The volume per atom of TiSnS4 (Imma) should come to 20.26 Å³, within 0.08 Å³. Runs with PBEsol in VASP search for the pressure that gives it. The only available settings are 0, 1, 2, 3 and 4 GPa.

The search starts at 0 GPa, which gives 21.19 Å³. The current result is too high. This points to 1 GPa, because pressure lowers the volume per atom, and the run at 1 GPa gives 20.71 Å³.

Drawing a straight line through the last two results puts the target near 1.9 GPa. The closest available setting is 2 GPa, which gives 20.29 Å³. With this result inside the tolerance, the search is complete.